Search among crystals of space group P4/mmm that contain ruthenium for a crystal with a set formation energy

Among 13 crystals of space group P4/mmm that contain ruthenium, a crystal with a formation energy of 0.5451 eV/atom, within 0.0600 eV/atom, is sought. Candidates are calculated one after the other with PBEsol in the unnamed code.

For all candidates, the mean atomic mass is known in advance. The values are given in the following table.

```
candidate	mean atomic mass (u)
AlGaRu2	75
AlRuBi2O6	64
RuWO5	52
Al2CuRu3	70
Ti5Ru3	68
NiRuSi4	45
NiAgRu2	92
TiNbRu2	86
Al3Rh2Ru	65
AlRu2Mo3	86
Al3Co2Ru	50
ScRuBi2O6	66
Ba2TiRuO6	52
```

The selection is guided by a trend seen in earlier results for crystals of space group P4/mmm that contain ruthenium: where the mean atomic mass is higher, the formation energy is mostly higher as well. A first calculation was made for Al3Rh2Ru, giving −0.9700 eV/atom. Since the result was too low, NiAgRu2 was chosen next for its higher mean atomic mass of 92 u. A value of 0.5097 eV/atom was obtained. This crystal is therefore taken to be the one sought, and the search is concluded after two runs.